Pressure as a control on the lattice parameter a of K3AuO (Pm-3m)

The aim here is to find the pressure at which K3AuO (Pm-3m) attains a lattice parameter a of 5.0420 Å, to within 0.0100 Å. The lattice parameter a is computed with PBE in ABINIT. Calculations are available only at the following settings: 0, 1.5, 3 and 4.5 GPa.

At 3 GPa, the initial run returns 5.1105 Å. The current value is too high, and the physics offers a clear guide here: pressure usually shortens the lattice parameters. Following this, the search turns to 4.5 GPa, where the value is 5.0357 Å. The value falls within the tolerance, and the search stops here, having used two runs. Interpolated between the runs, the setting for exactly 5.0420 Å is about 4.37 GPa.